### The share of Ti replaced by Sn required for a chosen lattice parameter a in MgTi2O5 (Cmcm)

In this exercise, the share of Ti replaced by Sn is varied until the lattice parameter a of MgTi2O5 (Cmcm) equals 3.756 Å within 0.010 Å. The values are calculated with LDA using VASP. Runs may be carried out at 0, 25, 50, 75 and 100 %, and at no other settings.

We begin at 0 %, which yields 3.703 Å. The first run was placed at one end of the range of settings, and its result came out too low. Only settings on one side are left to try, so the search moves to 50 %, which gives 3.810 Å. From a linear estimate based on the last two runs, the target should be reached at about 25 %. The run at 25 %, the nearest possible setting, gives 3.752 Å. The result is within the tolerance, so the target of 3.756 Å is met and no further runs are needed.